We seek, among 9 crystals of space group R3m, a crystal whose transverse speed of sound equals 2.9 km/s to within 0.1 km/s, calculating the transverse speed of sound of each candidate in turn with SevenNet 0.13.0 using SevenNet-0. As a starting point, the volume per atom of every candidate is available from earlier calculations, and these values are given in the following table.

| candidate | volume per atom (Å³) |
|---|---|
| HfTaVC2 | 12.800 |
| AlInBiSb | 35.237 |
| HfTaC | 15.125 |
| In7Sb2P5 | 29.104 |
| MgZnCd2O4 | 14.606 |
| Ge9Pb | 25.786 |
| ZrMoCN | 11.247 |
| LiMg2Co3O8 | 9.970 |
| CdPbSeS | 25.196 |

Since earlier results for crystals of space group R3m show that those with a larger volume per atom mostly have a lower transverse speed of sound, the volume per atom of each candidate offered a guide to where its transverse speed of sound would lie.

1. Calculated first, HfTaC has a transverse speed of sound of 2.1 km/s.
2. The value lies below the target, which points to a candidate whose volume per atom is smaller. For ZrMoCN, with 11.247 Å³, the result is 2.5 km/s.
3. Since the target is undershot, the next candidate is LiMg2Co3O8, whose volume per atom is smaller at 9.970 Å³, and it returns 2.9 km/s.

As this result meets the target within the tolerance, this crystal is the one being looked for, and the search was complete after three runs.